### Finding the pressure that gives Zn6Te2Se3S (P3m1) the minimum direct gap we want

We now use VASP 6.6.1 and PW91 to find out at what pressure the minimum direct gap of Zn6Te2Se3S (P3m1) comes to 0.394 eV, allowing a tolerance of 0.008 eV. Only the following settings are available for the runs: 0, 1.5, 3 and 4.5 GPa.

A first run at 0 GPa returns 0.331 eV. Because the first run was already at an extreme setting and came out too low, only settings in the other direction remain. We therefore move to 1.5 GPa, which gives 0.392 eV. The result is close enough to the target value of 0.394 eV, so no further runs are needed.